### Selecting from crystals that contain indium by maximum zone-centre phonon frequency without LO shift

The question is which of 12 crystals that contain indium reaches a maximum zone-centre phonon frequency without LO shift of 275.00 cm⁻¹, with a tolerance of 20.00 cm⁻¹. PBEsol calculations in VASP test one candidate at a time.

Each candidate comes with a known mean atomic mass:

| candidate | structure | mean atomic mass (u) |
|---|---|---|
| Al2In | I4/mmm | 56.3 |
| InHg3 | I4/mmm | 179.1 |
| YSc4InN6 | C2/m | 39.0 |
| LiIn2Rh | Heusler | 84.9 |
| GaIn3O6 | R3 | 51.0 |
| VInC2 | R3m | 47.4 |
| InCuPd2 | I4/mmm | 97.8 |
| Ga2InCuO4 | P-6m2 | 47.7 |
| ZnInAs | half-Heusler | 85.0 |
| Al2In2BiP3 | Pm | 73.2 |
| GaInO2 | R-3m | 54.1 |
| YAl2InO6 | R32 | 35.4 |

For crystals that contain indium, earlier results show that the maximum zone-centre phonon frequency without LO shift is mostly lower when the mean atomic mass is higher, so the next candidate is chosen with that in mind. First up is YAl2InO6, with a result of 741.90 cm⁻¹. Too high, so the search moves to a higher mean atomic mass. InCuPd2, at 97.8 u, gives 208.18 cm⁻¹. Linear estimate from the last two results: a mean atomic mass of about 90.0 u. The closest remaining candidate is ZnInAs, at 85.0 u, giving 134.52 cm⁻¹. With ZnInAs, the result moves away from the target despite its mean atomic mass. The rule of thumb is only a guide, and the search continues. Since the value is too low, Al2In follows, with its lower mean atomic mass of 56.3 u. The result is 266.27 cm⁻¹. Its result matches the target of 275.00 cm⁻¹ within the tolerance, and the search stops after four runs.